### Screening crystals of space group P3m1 for a target c-axis lattice thermal conductivity at 300 K

This search covers 10 crystals of space group P3m1 and targets a c-axis lattice thermal conductivity at 300 K of 34.13 W/(m K) within 1.00 W/(m K). The c-axis lattice thermal conductivity at 300 K is calculated for each candidate in turn, with PET-OMat-S in UPET.

The candidates and their known mean atomic mass are as follows.

| candidate | mean atomic mass (u) |
|---|---|
| Al2GaAs2P | 50.75 |
| Al6SbP5 | 36.54 |
| SiGe2C3 | 34.90 |
| Ga6SbP5 | 57.91 |
| Al3Ga2InAs6 | 65.40 |
| Al5InN6 | 27.81 |
| Al2InAsP2 | 50.94 |
| Ga3InAs2P2 | 66.97 |
| In6SbP5 | 80.46 |
| Zn3Se2S | 64.36 |

For crystals of space group P3m1, earlier results suggest that the c-axis lattice thermal conductivity at 300 K is mostly lower where the mean atomic mass is higher, and the search follows this trend.

The first result, for Al2InAsP2, is 19.33 W/(m K).

The result is below the target. Next is Al6SbP5, with a lower mean atomic mass of 36.54 u, giving 9.50 W/(m K).

Against expectation, Al6SbP5 moved the result away from the target. The mean atomic mass is clearly only part of the picture, and we continue. Since the value falls short, we try Al5InN6, whose mean atomic mass is lower at 27.81 u. It gives 34.51 W/(m K).

This crystal is the one we were looking for, and the search ends here after three runs.